Finding the biaxial strain in the (100) plane that gives ZrGeO4 (I4_1/a) a target mean nearest-neighbour distance

The aim is to find the biaxial strain in the (100) plane at which ZrGeO4 (I4_1/a) has a mean nearest-neighbour distance of 1.842 Å (tolerance 0.001 Å). Calculations were run with PBEsol in the unnamed plane-wave code. The available settings are limited to -1.6, -0.8, 0, +0.8 and +1.6 %.

At 0 %, the starting point, the result is 1.840 Å. The value so far is too low. Since stretching a crystal usually moves its atoms apart, the next run used +1.6 %, which gave 1.844 Å.

From a linear estimate the target should lie at roughly +0.80 %. The run is made at +0.8 %, the closest available setting, and returns 1.842 Å. This meets the target within the tolerance, and the search finished after three runs.